Which of the crystals of space group P3m1 that contain sulfur has the desired band gap?

Calculations with TPSS in VASP are used to identify which of 10 crystals of space group P3m1 that contain sulfur reaches a band gap of 0.91 eV, within 0.07 eV, by taking the candidates one at a time. The structures used here were not relaxed with the same method but had been relaxed beforehand with PBEsol.

Below, the candidates are listed together with their mean atomic mass, which is already known.

\begin{tabular}{lr}
\hline
candidate & mean atomic mass (u) \\
\hline
Zn3CdS4 & 54.60 \\
HgPbSeS & 129.71 \\
MgCd2S3 & 57.55 \\
Zn2SeS & 60.45 \\
Cd8Se3S5 & 81.03 \\
ZnHgSeS & 94.25 \\
Cd2SeS & 83.96 \\
CdZnS2 & 60.48 \\
Mn2SeS & 55.23 \\
MgZn3Se2S2 & 55.31 \\
\hline
\end{tabular}

Among crystals of space group P3m1 that contain sulfur, a higher mean atomic mass has mostly gone together with a smaller band gap in earlier results, and the search uses this to decide which candidate to try.

Taking Zn3CdS4 first, we obtain 1.83 eV. That result is too high, so a crystal with a higher mean atomic mass comes next: Cd2SeS, whose mean atomic mass is 83.96 u. It gives 0.85 eV. This crystal is therefore the one the search was looking for.